Which of 14 films that contain cobalt has a work function of 4.450 eV, within 0.040 eV? The work function is calculated with LDA in GPAW 26.7.0, one candidate at a time. Values of the mean nearest-neighbour distance from earlier calculations are collected below for all candidates.

```
candidate        crystal structure    film  mean nearest-neighbour distance (Å)
Co2SiGe(001)                  P2_1   8.9 Å                                 2.26
Al3CoAu(11-20)                P3m1   4.1 Å                                 2.43
Al3Co(111)              Cu3Au type   8.6 Å                                 2.53
CoNiSiGe(110)                 P4mm   6.6 Å                                 2.30
CoSi2(111)                fluorite   9.2 Å                                 2.28
Ga2CoRu(110)                P4/mmm   8.2 Å                                 2.45
Co2C(001)                     Pnnm   7.1 Å                                 1.83
InCoCuAu(110)                F-43m   4.3 Å                                 2.55
Co2NiGe2(11-20)               P3m1   5.7 Å                                 2.32
Al2CoCu(110)                P4/mmm   4.0 Å                                 2.45
CoPd(10-10)                  P-3m1   6.8 Å                                 2.44
Al2CoRu(001)                  P2_1   4.7 Å                                 2.37
CoB(001)                      Pnma   3.9 Å                                 1.85
Al5Co2(110)                   C2/m  10.4 Å                                 2.38
```

The choice is guided by earlier results for films that contain cobalt: those with a larger mean nearest-neighbour distance mostly have a smaller work function.

The first candidate is CoNiSiGe(110), with a work function of 4.960 eV.

Since the result is too high, Al3Co(111) is chosen for its larger mean nearest-neighbour distance (2.53 Å). It gives 4.452 eV.

This is within the tolerance of the target, so this crystal is the one sought.